The target is a volume per atom of 21.4 Å³ for Si3Ge (R3m), within 0.1 Å³, and the setting to find is the biaxial strain in the (0001) plane. The runs used MACE-MPA-0 in MACE 0.3.16. Settings other than -2.4, -1.2, 0, +1.2 and +2.4 % cannot be run.

At +2.4 %, the first run gives 21.9 Å³. The value so far is too high. Since stretching a crystal usually gives it more volume, the next run was 0 %, which gave 21.1 Å³. From a straight line through the last two points, the target falls at about +0.9 %. At +1.2 %, the nearest setting, the result is 21.5 Å³. This meets the target of 21.4 Å³ within the tolerance, and the search stops after three runs.